Which of 10 single layers has an electron affinity of 4.47 eV, within 0.10 eV? The electron affinity is calculated for one candidate at a time, with HSE06 in the unnamed plane-wave code. Before these calculations, all structures were relaxed with PBE. The table lists the band gap of each candidate, taken from earlier calculations.

```
candidate   band gap (eV)
AlN                 4.003
MgZnCl4             6.043
SnBi2Te4            1.115
ZrSeS               1.264
ZnSn2O3             2.973
ZnPb2O3             3.251
Sc2SnTe4            1.110
ZnGe2O3             3.050
Hf4PtSe2S8          1.720
SnSeS               1.550
```

Earlier results for single layers show that those with a larger band gap mostly have a smaller electron affinity. This guides the choice of candidates.

1. For SnBi2Te4, the first candidate, the calculated electron affinity is 4.34 eV.
2. Since the value is too low, we turn to Sc2SnTe4, with a smaller band gap of 1.110 eV. The result is 4.43 eV.

This is the crystal that was sought, and no further candidates need to be checked.